Finding the biaxial strain in its plane for a target minimum direct gap in BiSbTe2S (single layer)

The task is to find the biaxial strain in its plane that gives BiSbTe2S (single layer) a minimum direct gap of 1.030 eV. The result may differ from the target by 0.007 eV. Each run uses TPSS in VASP. The crystal structures had been relaxed beforehand with a different method, PBE. The only settings that can be computed are -1, -0.5, 0, +0.5 and +1 %.

The search starts at 0 %. The result is 1.100 eV. The value so far is too high. The direction of change is not yet known. A run at +1 % is made to find it. It gives 1.031 eV. The result lies within the tolerance. The search took two runs in total.